**Screening of crystals that contain lithium by maximum zone-centre phonon frequency without LO shift**

Among 11 crystals that contain lithium, a crystal with a maximum zone-centre phonon frequency without LO shift within 10.00 cm⁻¹ of 606.40 cm⁻¹ is sought. Each candidate is calculated in turn with PET-MAD-S 1.6, using UPET 0.3.1.

Earlier calculations give the mean nearest-neighbour distance for every candidate, as shown in the following table.

| candidate | structure | mean nearest-neighbour distance (Å) |
|---|---|---|
| LiNbO3 | R3m | 1.89 |
| LiCdF3 | cubic perovskite | 2.35 |
| BaLi4La | F-43m | 3.32 |
| Li4AgF5 | R-3m | 2.06 |
| LiCoO2 | R-3m | 1.96 |
| Na6LiAuS4 | C2/m | 2.54 |
| LiZnAlF6 | P312 | 1.85 |
| Li2CuSn | F-43m | 2.70 |
| Li3AgSe2 | R-3m | 2.53 |
| LiPd2Sn | Heusler | 2.73 |
| LiCu3Sn2 | P-3m1 | 2.52 |

Earlier results for crystals that contain lithium show that those with a larger mean nearest-neighbour distance mostly have a lower maximum zone-centre phonon frequency without LO shift. This trend guides the choice of candidates.

A first calculation for Na6LiAuS4 gives 487.17 cm⁻¹. This lies below the target. With its smaller mean nearest-neighbour distance of 1.96 Å, LiCoO2 is calculated next and gives 600.87 cm⁻¹. This result lies within the tolerance, so this crystal is the one looked for.